**Finding the biaxial strain in the (100) plane at which Mo4Te3S5 (Cm) reaches a target volume per atom**

Calculations with PET-OMat-S+D3(BJ) in UPET are used to determine the biaxial strain in the (100) plane at which the volume per atom of Mo4Te3S5 (Cm) equals 19.51 Å³, within a tolerance of 0.02 Å³. Calculations can be carried out only at the following settings: -1.5, -1, -0.5 and 0 %.

Starting at 0 %, the value comes out as 19.92 Å³. The value obtained so far is too high. Since stretching a crystal usually gives it more volume, the next run uses -1 %, which gives 19.65 Å³.

From the last two runs, a linear estimate gives about -1.52 %. The next run is made at -1.5 %, the setting closest to it, with the result 19.50 Å³. Since this is within the tolerance, the search is complete.